My question here is simple: what strain along [0001] under uniaxial stress brings the band gap of Zn4TeSeS2 (P3m1) to 0.56 eV, give or take 0.02 eV? To find out, I ran PBE+D3 calculations in SIESTA. The structures themselves come from an earlier relaxation with PBEsol. I could only run the calculations at 0, +1.5, +3 and +4.5 %, so the answer has to come from those settings.

At 0 %, the result is 0.68 eV.

At the edge of the available range, the first setting gives a value above the target. The search is thus restricted to one side. Setting +1.5 % is tried next and yields 0.55 eV.

This falls within the tolerance, and I stopped there.

Interpolated between the runs, the point of exactly 0.56 eV comes at about +1.38 %.